A wanted volume per atom for SiO2 (Fd-3m): finding the right strain along [001] under uniaxial stress

Here it is shown how the strain along [001] under uniaxial stress can be found at which the volume per atom of SiO2 (Fd-3m) equals 16.992 Å³ to within 0.007 Å³. Each run is a calculation with r2SCAN in VASP. Runs are restricted to a fixed set of settings, namely 0, +1.2, +2.4 and +3.6 %.

At 0 %, the first run gives 16.903 Å³.

A value that is too low has been obtained. As stretching a crystal usually gives it more volume, the next run is made at +1.2 %. This run yields 16.940 Å³.

By a linear estimate through the last two points, about +2.9 % would be needed. The run is therefore made at +2.4 %, the nearest available setting, and gives 16.975 Å³.

Moving in the same direction as before, the next run is made at +3.6 %. This is done because the last step went the right way but not far enough. It gives 17.008 Å³.

No available setting gives a result within the tolerance. The target, 16.992 Å³, falls between the results of +2.4 % and +3.6 %, which are adjacent settings. Of these, +3.6 % comes closest, with 17.008 Å³. If a straight line is drawn between the two results, it meets the target at roughly +3.0 %.